We want to find the strain along [001] under uniaxial stress at which Si (diamond) has a uniaxial stress of −2.29 GPa, with a tolerance of 0.20 GPa. To do this, we run PBEsol calculations in Quantum ESPRESSO at several settings. Runs were not possible at arbitrary settings. We could use -2, -1, +1 and +2 % and no others.

To start, we try −1 %, which gives −1.19 GPa. The result so far is too high. Since more stretching needs more tensile stress, the next setting should lie on the side that corrects this, so we ran −2 %, which gave −2.35 GPa. That is close enough to the target of −2.29 GPa, and no further runs were needed. In total the search took two runs.